This search looks for the biaxial strain in the (10-10) plane that brings the in-plane stress of AlSb (wurtzite) to −1.0 GPa, with a tolerance of 0.2 GPa, using PBEsol calculations run in GPAW. We were able to run the calculations at -2, -1, +1 and +2 %, and at no other settings.

A first calculation at +1 % gives a value of 1.1 GPa. Because more stretching needs more tensile stress, a result that is too high tells us which side of the range to try next. We therefore choose −2 % and obtain −2.3 GPa. Based on a linear estimate through the last two runs, the target should lie at about −0.9 %. At −1 %, the nearest available setting, the result is −1.1 GPa. With −1.1 GPa at −1 %, the target of −1.0 GPa is reached within the tolerance after three runs.